**Tuning the volume per atom of AgMo (Cmmm) by biaxial strain in the (100) plane**

Goal: find the biaxial strain in the (100) plane that brings the volume per atom of AgMo (Cmmm) to 16.56 Å³ within 0.01 Å³, using MACE-MPA-0 calculations in MACE. The settings open to me are -2, -1, 0, +1 and +2 %. Nothing in between can be run.

A first calculation at -2 % yields 16.40 Å³. It is known that stretching a crystal usually gives it more volume. The value I have is too low, so I stepped to -1 % on the appropriate side and obtained 16.48 Å³.

A straight line through the last two runs reaches the target at about 0.0 %. The nearest available setting is 0 %, which gives 16.55 Å³. This is close enough to the target of 16.56 Å³, and the search ends after three runs.